Calculations with PBEsol in the unnamed plane-wave code are used to track down the share of Zn replaced by Cd at which the lattice parameter a of ZnTe (zinc blende) comes to 6.288 Å, allowing a margin of 0.020 Å. Because runs can only be performed at 0, 25, 50, 75 and 100 %, the question comes down to choosing among these settings.

At 75 %, the opening run comes out at 6.382 Å. That is too high, but a single run does not reveal which way to go, so a second run follows at 25 %. It gives 6.172 Å. A linear estimate from the last two runs points to roughly 53 %, so the next run uses the nearest available setting, 50 %, and yields 6.277 Å. With that, the target of 6.288 Å is met within the tolerance, and three runs turned out to be enough.